Search over biaxial strain in the (0001) plane for a chosen volume per atom of Zn3Ag (P-6m2)

The target is a volume per atom of 16.220 Å³ for Zn3Ag (P-6m2), with a tolerance of 0.030 Å³. The setting varied is the biaxial strain in the (0001) plane. Each run uses optB88-vdW in CP2K 2026.2. Calculations are available only at 0, +1.2, +2.4 and +3.6 %.

At 0 %, the first run gives 15.994 Å³.

A result that is too low calls for a change of setting. The change is chosen because stretching a crystal usually gives it more volume. +2.4 % is taken next. It yields 16.425 Å³.

The straight line through the last two points gives +1.3 %. The nearest possible setting is +1.2 %. There the value is 16.213 Å³.

This value is close enough to the target. The search is complete.